## Screening crystals of the NiAs type by bulk modulus

I look among 10 crystals of the NiAs type for one with a bulk modulus of 112 GPa within 4 GPa, calculating each candidate in turn with PBE+D3(BJ) in CP2K.

From earlier calculations, I already have the mean nearest-neighbour distance for every candidate:

| candidate | mean nearest-neighbour distance (Å) |
|---|---|
| AuSn | 2.839 |
| ZnSe | 2.662 |
| CdSe | 2.848 |
| AlP | 2.501 |
| InSn | 3.088 |
| InN | 2.371 |
| InP | 2.757 |
| BiSb | 3.188 |
| AlAs | 2.617 |
| AlN | 2.032 |

My choice was guided by earlier results for crystals of the NiAs type. In these, a larger mean nearest-neighbour distance mostly comes with a lower bulk modulus.

For AlAs, the first candidate, I get 91 GPa. Too low, so next comes AlP with a smaller mean nearest-neighbour distance of 2.501 Å, giving 112 GPa. With this result, the search is complete. This is the crystal I was after.